The target is a volume per atom of 9.567 Å³ for YScAl2O6 (R32), with a tolerance of 0.010 Å³. The setting varied is the pressure. Each run uses PBEsol in Quantum ESPRESSO 7.5. Runs were possible only at the settings 0, 1.5, 3, 4.5 and 6 GPa.

The first run, at 0 GPa, gives 9.701 Å³. The value obtained so far is too high. Since pressure lowers the volume per atom, the search moves to 1.5 GPa. This run gives 9.631 Å³.

A straight line through the last two runs reaches the target at about 2.9 GPa. The nearest available setting is 3 GPa. It gives 9.563 Å³. The result is within the tolerance. No further runs are needed.